The task is to find the pressure at which CaSe (rock salt) has a density of 4.141 g/cm³, allowing a deviation of 0.020 g/cm³. To do so, we perform calculations with PBE in CP2K. It should be kept in mind that runs are possible at 0, 2, 4 and 6 GPa and at no other settings.

At 0 GPa, the calculated value is 3.734 g/cm³. The current value is too low. From physics we expect the following: pressure raises the density. Following this, we continue with 4 GPa and obtain 4.013 g/cm³.

A straight line through the last two results reaches the target at about 5.8 GPa. The nearest available setting is 6 GPa, which gives 4.135 g/cm³. Since this value is close enough to the target of 4.141 g/cm³, the search is complete. It took three runs.